Which of 11 crystals of space group Pm has a minimum direct gap of 2.07 eV, within 0.10 eV? To answer this, the minimum direct gap is calculated for one candidate at a time with PBE in Quantum ESPRESSO. Each structure had first been relaxed with PBEsol.

The mean atomic mass of each candidate is already known and is listed below.

```
candidate   mean atomic mass (u)
Si5GeN8                     23.2
Zn3CdTe4                   102.4
YInN2                       57.9
Si2GeN4                     26.4
Al2In4SbP5                  65.8
Na5In3O4                    43.6
Zn3CdSe4                    78.1
Zn3CdS4                     54.6
CdZnS2                      60.5
Cd4SeS3                     78.1
TaNbO5                      50.6
```

Earlier results for crystals of space group Pm show that those with a higher mean atomic mass mostly have a smaller minimum direct gap. This trend, which holds for crystals of space group Pm, guides the choice of candidates.

First, Cd4SeS3 is calculated, giving a minimum direct gap of 0.95 eV. Since the result falls short of the target, Zn3CdS4 is chosen next for its lower mean atomic mass of 54.6 u. Its value is 1.81 eV. On a straight line through the two latest results, the target corresponds to a mean atomic mass of about 47.5 u. Among the remaining candidates TaNbO5 is nearest, with 50.6 u. Its value is 2.48 eV. Summary of the unsuccessful search: according to the rule used and the results to date, the required mean atomic mass lies between 50.6 u and 54.6 u. No candidate left untried falls in that range. Closest value: 1.81 eV, obtained for Zn3CdS4.